# Finding the share of Cd replaced by Hg at which CdNi2Pb (P-6m2) reaches a set density

At which share of Cd replaced by Hg does the density of CdNi2Pb (P-6m2) come to 10.6 g/cm³? The tolerance is 0.1 g/cm³. Runs are done with PBE in Quantum ESPRESSO 7.5. Calculations can be done for 0, 33.3, 66.7 and 100 % and for no other settings.

Starting point: 0 %. Result: 9.9 g/cm³. Run one was at an extreme setting. The value was below the target. Only one direction is left to search. 66.7 % was tried next. Result: 11.2 g/cm³. The last two points on a straight line give about 36 % for the target. The run goes to 33.3 %, the nearest option, and gives 10.6 g/cm³. This is close enough. The search is complete after three runs.